Finding the share of Hg replaced by Cd that gives HgS (zinc blende) a desired Poisson's ratio

At which share of Hg replaced by Cd does the Poisson's ratio of HgS (zinc blende) come to 0.3822, within 0.0007? We settle this by calculations with PET-OMAD-S in UPET. Calculations are available only at the following settings: 0, 25, 50, 75 and 100 %.

At 0 %, the first run gives 0.3880.

Starting at the limit of the range, the first run gave too high a value. The remaining settings all lie on one side of it. Of these, 50 % comes next. Its run gives 0.3781.

Following a straight line through the previous two results leads to about 29 %, so the next run is at 25 %. It gives 0.3823.

That is close enough to the target of 0.3822, and the search stops.

For reference, all of the runs discussed so far are collected in the following table in the order in which they were made.

```
share replaced (%)  Poisson's ratio
0                            0.3880
50                           0.3781
25                           0.3823
```